The task is to find the share of Sb replaced by P at which GaSb (zinc blende) has a lattice parameter a of 5.94 Å, to within 0.03 Å. The calculations use r2SCAN+D4 in VASP. The runs were limited to 0, 25, 50, 75 and 100 %, and any answer has to be chosen from among these settings.

At 75 %, the starting point, the result is 5.60 Å. Too low so far. A second point is needed to see the direction, and the run at 50 % gives 5.77 Å.

A straight line through the last two runs reaches the target at about 25 %. The nearest available setting is 25 %, which gives 5.93 Å. Since this lies within the tolerance, the search is finished.

The complete set of runs described here is given in the table that follows, in chronological order.

\begin{tabular}{lr}
\hline
share replaced (\%) & a (Å) \\
\hline
75 & 5.60 \\
50 & 5.77 \\
25 & 5.93 \\
\hline
\end{tabular}